**Searching crystals that contain silicon for a chosen minimum direct gap**

Among 13 crystals that contain silicon, which has a minimum direct gap of 2.14 eV? We accept a deviation of 0.20 eV. The minimum direct gap comes from PBE calculations in Quantum ESPRESSO, one candidate at a time.

Earlier calculations give the mean nearest-neighbour distance of each candidate:

| candidate | mean nearest-neighbour distance (Å) |
|---|---|
| Ge2SiN4 (R3m) | 1.8817 |
| Mg2SiO4 (P6_3mc) | 1.7182 |
| YAlSi2O7 (C2) | 1.7133 |
| ZrSi2PbO8 (Pmmm) | 1.9127 |
| SiCO4 (C222_1) | 1.4327 |
| MgSiAs2 (Pna2_1) | 2.4319 |
| ZnCu2SiTe4 (I-42m) | 2.5974 |
| SiCO4 (P2_1) | 1.4240 |
| Si2GeN4 (P2_1/m) | 1.7579 |
| Sr2HfSi2O8 (P4bm) | 1.8202 |
| Zr2SiGeO8 (I-4) | 1.8004 |
| HfSi2N4 (Pm) | 1.7869 |
| SnSiO4 (C222_1) | 1.6927 |

Earlier results on crystals that contain silicon show mean nearest-neighbour distance and minimum direct gap moving in opposite directions in most cases. So a larger mean nearest-neighbour distance points to a smaller minimum direct gap.

1. The first candidate is YAlSi2O7. Its minimum direct gap comes out as 4.86 eV.
2. This lies above the target. We move to a larger mean nearest-neighbour distance and pick ZrSi2PbO8 (1.9127 Å). It gives 0.28 eV.
3. The last two results, joined by a straight line, point to a mean nearest-neighbour distance of about 1.8317 Å. Nearest among the remaining crystals is Sr2HfSi2O8, with 1.8202 Å. Its result is 3.90 eV.
4. With a straight line through the last two results, we expect the target near a mean nearest-neighbour distance of 1.8652 Å. We take Ge2SiN4 (1.8817 Å) and get 1.91 eV.

No crystal was found. Judging by the results and the search rule, the wanted mean nearest-neighbour distance lies between 1.8202 Å and 1.8817 Å. Every untried candidate falls outside this window. The nearest value came from Ge2SiN4, with 1.91 eV.